Question: which of 16 crystals of space group R3 has a formation energy of -2.5543 eV/atom, within 0.1000 eV/atom? The formation energy is calculated with PBE in SIESTA 5.4.2, one candidate at a time.

The mean atomic mass of each candidate is already known:

```
candidate,mean atomic mass (u)
Pt4SiGe3,128
TiCdSb2S6,60
Mg2TiGeS6,36
MnSnSe3,82
TiTaMn2O6,43
TiVMn2O6,30
ScMn2BiO6,46
ScTi2BiO6,45
Co3NiSi4,43
Al2CdGeO6,33
MgZnSn2O6,42
Ru4Ge3Sn,93
TiNbMn2O6,35
PdPt3Bi7Sb,190
NaLi3Nb4O12,30
Ti2ZnNiO6,32
```

Trend for crystals of space group R3: higher mean atomic mass, mostly higher formation energy. Used to guide the search.

Run 1 is TiNbMn2O6. Its formation energy comes out as -2.3301 eV/atom. Too high, so the search moves to a lower mean atomic mass. NaLi3Nb4O12 has 30 u and gives -2.6043 eV/atom. This crystal meets the target. Done.